**Which strain along [111] under uniaxial stress gives HfC (zinc blende) the mean nearest-neighbour distance we want?**

At which strain along [111] under uniaxial stress does the mean nearest-neighbour distance of HfC (zinc blende) reach 2.1641 Å, within 0.0002 Å? I answer this with rev-vdW-DF2 calculations in CP2K 2026.2. Keep in mind that the calculations cover just -1.2, 0, +1.2 and +2.4 %. Values in between were not computed.

I start at 0 % and get 2.1628 Å.

The value so far is too low. Since stretching a crystal usually moves its atoms apart, I know which side to search on, and I try +2.4 % next. It gives 2.1641 Å. That is close enough to 2.1641 Å, and the search ends.